The question is at which pressure the lattice parameter a of TiNbCl6 (Fm-3m) comes to 9.332 Å, within 0.009 Å. The runs use PBEsol in VASP. Runs are possible only at 0, 1, 2 and 4 GPa.

At 0 GPa, the first run gives 9.527 Å. The value is too high. We know that pressure usually shortens the lattice parameters. So we move to 1 GPa. The result is 9.474 Å.

The last two runs define a straight line. It meets the target near 3.7 GPa. The closest setting is 4 GPa, which gives 9.338 Å. This is within the tolerance. The search ends.